The target is an ionisation energy of 5.717 eV for Cd2TeSe (P3m1), with a tolerance of 0.010 eV. Runs with LDA in Quantum ESPRESSO are made at different values of the thickness of a film with (11-20) faces until it is met. Calculations are available only at 4.4, 6.6, 8.8 and 11 Å.

The search begins at 6.6 Å, which yields 5.774 eV.
The result lies above the target. A single run gives no direction, so the next run is at 4.4 Å. This yields 5.842 eV.
The value moved away from the target. A run on the opposite side, at 11 Å, gives 5.583 eV.
The target is enclosed by the runs at 6.6 Å and 11 Å. The setting 8.8 Å lies between these and is tried next. It yields 5.723 eV.
This meets the target of 5.717 eV within the tolerance. Four runs were needed in total.